For ZnS (zinc blende), the band gap is to be brought to 2.291 eV, within 0.060 eV, by choosing the share of Zn replaced by Mg. Calculations with PBEsol in VASP 6.6.1 at different settings settle the question. Here the available settings are 0, 25, 50, 75 and 100 %, and results exist for no others.

We begin at 100 % and obtain 3.330 eV.

We started at one end of the available settings, and the value there is too high. Only the settings on the opposite side can help, so the next run uses 50 % and yields 2.550 eV.

Drawing a straight line through the last two results, we expect the target near 33 %. We therefore run at 25 %, the closest available setting, and obtain 2.299 eV.

That is the answer: 25 %, with a value of 2.299 eV, meets the target of 2.291 eV, found after three runs.